## Setting the biaxial strain in the (001) plane to obtain a given mean nearest-neighbour distance for YScSi2O7 (C2)

The aim is to find the biaxial strain in the (001) plane that brings the mean nearest-neighbour distance of YScSi2O7 (C2) to 1.7381 Å within 0.0005 Å. We calculate this with PBE in VASP 6.6.1. We compute this quantity only at -1.5, -0.75, 0, +0.75 and +1.5 %.

A first calculation at 0 % gives 1.7406 Å.

So far the value is too high. The known trend that stretching a crystal usually moves its atoms apart points toward -0.75 %, and the run there produces 1.7379 Å. The result meets the tolerance, and no further runs are needed.